Among 12 crystals that contain oxygen, we look for one whose band gap equals 4.37 eV to within 0.10 eV. The band gap is calculated with rSCAN in GPAW, one candidate after another. The table below gives the formation energy of every candidate, taken from earlier calculations.

| candidate | formation energy (eV/atom) |
|---|---|
| SrTiO3 (cubic perovskite) | -3.4435 |
| LaYGa2O6 (R32) | -2.9519 |
| Ba4Zr2HfTiO12 (I4mm) | -3.5475 |
| ScAlCu2O4 (P-3m1) | -2.3625 |
| HfSeO (half-Heusler) | -1.6348 |
| MgZn2O3 (P3m1) | -2.0394 |
| SnO2 (fluorite) | -1.6161 |
| ScGaCu2O4 (P-3m1) | -2.0293 |
| LuGaO3 (cubic perovskite) | -2.5680 |
| Sc6Al2O (Fm-3m) | -0.9966 |
| HfO2 (fluorite) | -3.7513 |
| KLi7O4 (P-43m) | -1.6360 |

Since earlier results for crystals that contain oxygen mostly pair a higher formation energy with a smaller band gap, we can use the formation energy to steer the search among these candidates.

Beginning with ScAlCu2O4, we find a band gap of 2.18 eV. Since the value is too low, the search turns to a lower formation energy, choosing Ba4Zr2HfTiO12 (-3.5475 eV/atom). It gives 3.09 eV. To raise the result, a candidate with a lower formation energy is selected: HfO2 (-3.7513 eV/atom), giving 4.32 eV. That falls within the tolerance, so the search ends here with this crystal after three runs.